To establish the strain along [0001] under uniaxial stress that gives ScHf3 (P6_3/mmc) a transverse strain of 0.19 % (tolerance 0.04 %), a series of PBE calculations was performed with VASP. Runs are available at -1.6, -0.8, +0.8 and +1.6 % and at no other settings.

The first calculation, at +0.8 %, gave -0.19 %.

It is known that a crystal that is stretched in one direction usually shrinks across it. With the current value too low, the search moved to -1.6 %, where the result was 0.40 %.

From a linear estimate through the last two runs, the target should be reached at roughly -0.75 %. At -0.8 %, the closest accessible setting, the value was 0.20 %.

With this value inside the tolerance, the search was concluded.